Which pressure gives AlGaIn2S6 (P-6m2) a maximum zone-centre phonon frequency without LO shift of 460.02 cm⁻¹, to within 2.00 cm⁻¹? Calculations with PET-OMAD-S in UPET are used to find out. Consider only 0, 1, 2 and 4 GPa, since runs at any other setting are not possible here.

The run at 4 GPa returns 476.83 cm⁻¹. At the outermost setting the value is too high. The remaining candidates all lie on one side, and the next is 1 GPa. This run gives 452.77 cm⁻¹.

From the last two runs, a linear estimate gives 1.9 GPa. The run at the nearest setting, 2 GPa, yields 461.10 cm⁻¹. This meets the target of 460.02 cm⁻¹ within the tolerance. The search ends after three runs.